**Search among crystals that contain magnesium for a prescribed shear modulus**

The search concerns which of 13 crystals that contain magnesium has a shear modulus of 28 GPa to within 2 GPa. Candidates are evaluated one by one using SevenNet-l3i5 in SevenNet.

For each candidate, the formation energy obtained in earlier calculations is summarised in the table below.

```
candidate            formation energy (eV/atom)
MgZn2CdTe4 (P3m1)                         -0.56
Mg4Ta2O9 (P3)                             -2.57
MgScGa3CdO8 (R3m)                         -2.15
MgZnCd2S4 (P3m1)                          -0.86
Mg3BN3 (P4/mmm)                           -0.87
MgBePb2As4 (I-4)                          -0.09
Mg3Zn2CdO6 (P3m1)                         -1.94
Mg2ZrTiO6 (P4/mmm)                        -2.43
MgZn2HgTe4 (I-42m)                        -0.49
Mg3In2O5F2 (I4/mmm)                       -1.93
MgZnPt (Imma)                             -0.67
Mg4Te2SeS (P4/mmm)                        -0.98
Mg2Zn2Cd2SO5 (Cm)                         -1.47
```

Candidates are selected on the basis that, for crystals that contain magnesium, earlier results mostly link a higher formation energy with a lower shear modulus.

Calculation of the first candidate, MgZn2CdTe4, gives 15 GPa. A lower formation energy is sought next because the value is too low, and Mg4Te2SeS, with a formation energy of -0.98 eV/atom, gives 28 GPa. This result is within the tolerance, so this crystal was identified as the one sought.